The question is which pressure gives KYS2 (R-3m) a minimum direct gap of 2.874 eV, with a tolerance of 0.010 eV. PBEsol calculations in Quantum ESPRESSO 7.5 settle it. The choice is limited to 0, 2, 4 and 6 GPa, since calculations are possible at these settings and at no others.

Starting at 4 GPa, the result is 2.689 eV.

That is too low, and one run does not show which way to go, so a second run follows at 0 GPa. It gives 2.874 eV. That result is within the tolerance, and the search stops after two runs.